### How the biaxial strain in the (001) plane sets the volume per atom of NaAlSi (P4/nmm)

In this example, the question is at which biaxial strain in the (001) plane the volume per atom of NaAlSi (P4/nmm) reaches 19.937 Å³, within 0.060 Å³. To answer it, we run calculations with PBEsol in VASP 6.6.1. For this question, the allowed settings are -2, -1, 0, +1 and +2 %. A run at any other setting is not possible.

To begin, a run at 0 % yields 20.476 Å³. So far the value is too high. Since stretching a crystal usually gives it more volume, the next setting should lie on the side this points to, so we try -1 %. It gives 20.184 Å³. Using a straight line through the two latest results, the estimate is about -1.8 %. The closest setting we can use is -2 %, and it yields 19.895 Å³. This result is close enough to the target of 19.937 Å³, and the search stops here after three runs.